Formation energy across crystals that contain strontium: looking for a match to the target

Using PBE in VASP, the formation energy was calculated for one candidate at a time, to find which of 10 crystals that contain strontium reaches −1.6567 eV/atom, within 0.1000 eV/atom. Below are the candidates with their mean atomic mass, a property known in advance.

| candidate | structure | mean atomic mass (u) |
|---|---|---|
| NaSr2LaTi4O12 | P-42m | 36 |
| Sr2NbBiSe6 | P4/mmm | 95 |
| Sr2Li2Mg2O5 | P-3m1 | 29 |
| BaSrCu2O4 | Amm2 | 52 |
| Sr2LaRuO6 | R-3 | 51 |
| Sr2V3Ir | P6_3/mmc | 87 |
| Sr3Fe4Pb4 | Immm | 120 |
| Sr2NbInO6 | Fm-3m | 48 |
| CsSrICl2 | P4mm | 84 |
| SrGa2 | I4_1/amd | 76 |

Within crystals that contain strontium, the mean atomic mass and the formation energy have mostly risen together in earlier results: a higher mean atomic mass, a higher formation energy. That helps decide where to look. The first candidate is Sr2Li2Mg2O5, whose formation energy comes out at −2.3472 eV/atom. The result lies below the target. We therefore moved to a higher mean atomic mass and tried Sr2NbInO6 (48 u), which gives −2.5944 eV/atom. Here Sr2NbInO6 moved the result away from the target, against expectation from the rule of thumb. The mean atomic mass alone does not settle it, and we go on. Since the value is too low, the next candidate should have a higher mean atomic mass. That is SrGa2, at 76 u, and it yields −0.4713 eV/atom. The last two results, joined by a straight line, suggest a mean atomic mass of about 60 u. The nearest candidate still available is BaSrCu2O4 at 52 u. It gives −1.6698 eV/atom. The search is finished: this is the crystal that was sought, found after four runs.